# How the pressure can be chosen to give HfTa2NbN4 (Cmmm) a required density

This section shows how the pressure needed for a density of 13.42 g/cm³ in HfTa2NbN4 (Cmmm) can be found by calculation. We accept a deviation of 0.01 g/cm³ and use PET-MAD-S 1.6 in UPET 0.3.1. Only the settings 0, 1.5, 3, 4.5 and 6 GPa are available for the calculations.

To begin with, we try 0 GPa, and the result is 13.13 g/cm³.
Our result is too low, and we use what is known to decide the next step. As pressure raises the density, the appropriate setting is 3 GPa. With it we obtain 13.27 g/cm³.
A straight line through the last two results reaches the target at about 6.2 GPa. The nearest available setting is 6 GPa, which gives 13.42 g/cm³.
Since this value is close enough to the target of 13.42 g/cm³, the search is complete. It took three runs.